**Selecting from crystals that contain platinum by net spin moment per atom**

The task was to identify, among 8 crystals that contain platinum, a crystal with a net spin moment per atom of 0.49 μB ± 0.03 μB. I calculated candidates one by one using RPBE in GPAW. The geometries come from a prior relaxation with PBEsol.

I start from the density of states near the Fermi level of the candidates, which earlier calculations have already determined. The values are listed below.

```
candidate,structure,DOS within 0.2 eV of the Fermi level (states/eV per atom)
CoNiPdPt,Pmmm,1.31
FeNiPdPt,Pmmm,0.81
CoCu2Pt,P4mm,0.64
Co3PtSiS2,R-3m,0.73
MnNiPdPt,Pmmm,0.87
AlFePtRh,Pmmm,0.72
Al2CoPt,P4/mmm,0.31
Fe2Co3Pt3,R-3m,0.94
```

Among crystals that contain platinum, earlier results indicate that a higher density of states near the Fermi level usually comes with a larger net spin moment per atom. This tells me which candidate to try. I began with MnNiPdPt, whose net spin moment per atom I calculated as 1.17 μB. The result is above the target. Next came Al2CoPt, with a lower density of states near the Fermi level of 0.31 states/eV per atom, which gave 0.19 μB. Since the value falls short of the target, I took AlFePtRh, whose density of states near the Fermi level is higher at 0.72 states/eV per atom. The result was 0.95 μB. Since the value exceeds the target, I took CoCu2Pt, whose density of states near the Fermi level is lower at 0.64 states/eV per atom. The result was 0.48 μB. This crystal is the one I was looking for.